The defect formation energy of oxygen interstitials in crystals that contain tin and the selection of a candidate

Calculations with PBE in the unnamed plane-wave code were made one candidate at a time to find which of 11 oxygen interstitials in crystals that contain tin had a defect formation energy of -2.348 eV, with a tolerance of 0.200 eV.

The maximum shift of a host atom of each candidate was known from earlier calculations and is listed in the following table.

| candidate | crystal structure | defect | max. shift of a host atom (Å) |
|---|---|---|---|
| ZrPdSn | half-Heusler | O interstitial, cell of 25 atoms | 0.393 |
| Si8Ge3Sn | Cm | O interstitial, cell of 25 atoms | 0.384 |
| SnO2 | P4_2/mnm | O interstitial, cell of 25 atoms | 0.726 |
| SnSiO4 | Cmmm | O interstitial, cell of 25 atoms | 0.712 |
| SiSn3C4 | P-43m | O interstitial, cell of 33 atoms | 0.613 |
| Ge7Sn | P-43m | O interstitial, cell of 33 atoms | 0.468 |
| GeSnO4 | Cmmm | O interstitial, cell of 25 atoms | 0.709 |
| SiGe4Sn3 | Cm | O interstitial, −0.5% biaxial strain in the (11-20) plane, cell of 33 atoms | 0.569 |
| TiPtSn | half-Heusler | O interstitial, cell of 25 atoms | 0.234 |
| BaSnP2O8 | C2/m | O interstitial, cell of 37 atoms | 1.044 |
| TaSnS2 | P6_3/mmc | O interstitial, cell of 33 atoms | 0.340 |

Among oxygen interstitials in crystals that contain tin, a larger maximum shift of a host atom had mostly gone with a higher defect formation energy in earlier results. The choice of candidates followed this trend.

For the O interstitial in BaSnP2O8, the first candidate, the defect formation energy was 1.789 eV. As the value was above the target, the O interstitial in SiGe4Sn3 was calculated next, having a smaller maximum shift of a host atom, 0.569 Å. It gave -2.374 eV. This crystal matched the target, and the search was complete after two runs.